To find the biaxial strain in the (010) plane at which Si5GeN8 (Pm) attains a volume per atom of 10.71 Å³, within 0.03 Å³, we performed a series of PBEsol calculations with VASP. Since runs are possible only at -3, -2, -1 and 0 %, the answer is restricted to these values.

We began at 0 %, where the calculation yields 10.77 Å³. It is known that stretching a crystal usually gives it more volume. As the current result was too high, this pointed to −2 % as the next setting, and the run there gave 10.45 Å³.

The target therefore lies between the results at −2 % and 0 %, so the next calculation was made at −1 %, between the two. It gives 10.61 Å³. The target of 10.71 Å³ falls between the results obtained at −1 % and 0 %, which are neighbours among the available settings. Neither result is within the tolerance, however, and the search therefore found no setting. The closest is 0 %, which gave 10.77 Å³, while linear interpolation puts the crossing at about −0.4 %.